Searching crystals that contain aluminium for a given effective electron mass

We search 11 crystals that contain aluminium for an effective electron mass of 0.50 mₑ, allowing 0.05 mₑ. The candidates are calculated one after another with PBE, using VASP.

We begin from earlier calculations, which give the following band gap for the candidates.

\begin{tabular}{lrr}
\hline
candidate & structure & band gap (eV) \\
\hline
AlIn3O6 & R-3 & 1.535 \\
Y3Al2BN6 & P3m1 & 1.664 \\
Al2O3 & Pnma & 4.318 \\
Ga3AlN4 & R-3m & 1.113 \\
Al2O3 & Pbcn & 5.314 \\
AlGa5As6 & R3 & 0.391 \\
Sc3AlO6 & R3 & 4.314 \\
AlCuC2O6 & R-3 & 1.495 \\
Y2ScAlO6 & Fm-3m & 2.585 \\
Al3InSb4 & Amm2 & 0.676 \\
AlBP2 & P3m1 & 0.479 \\
\hline
\end{tabular}

Among crystals that contain aluminium, a larger band gap mostly goes with a larger effective electron mass, according to earlier results. We use this to choose the next candidate.

First, Ga3AlN4 is calculated. The result is 0.26 mₑ.

Since the value is too low, we choose Y3Al2BN6, whose band gap is larger, at 1.664 eV. Its result is 0.26 mₑ.

The value falls short of the target, which points to a crystal with a larger band gap. Y2ScAlO6 has 2.585 eV, and its calculation gives 0.50 mₑ.

No further crystals need to be checked, since this one is within the tolerance of the target.